Which of 11 crystals that contain lead has a volume per atom of 10.68 Å³, within 0.70 Å³? The volume per atom is calculated with MACE-MPA-0 in MACE 0.3.16, one candidate at a time. For every candidate, the mean atomic mass is known in advance, as listed here.

```
candidate            mean atomic mass (u)
NaPb3 (Cu3Au type)                 161.15
SnPb4Te3S2 (R-3m)                  139.44
Sn3PbTe4 (Pm-3m)                   134.22
ZnPb3Te2S2 (P4/mmm)                125.79
InAu2Sn2Pb (R3m)                   158.90
Sn4PbSe5 (I4/mmm)                  107.69
SrTa2PbO6 (P4/mmm)                  75.27
ZnPb6S7 (R-3m)                     109.50
LaPb3 (Cu3Au type)                 190.13
PbC3O8 (Cmmm)                       30.94
Sr2ZrPbO6 (P4/m)                    56.97
```

Among crystals that contain lead, those with a higher mean atomic mass have mostly had a larger volume per atom in earlier results, and the search uses this as a guide.

First, Sn4PbSe5 is calculated. Its volume per atom is 28.17 Å³.

With the result too high, the search turns to a lower mean atomic mass. PbC3O8, with 30.94 u, gives 10.43 Å³.

This lies inside the tolerance, which identifies this crystal as the one sought.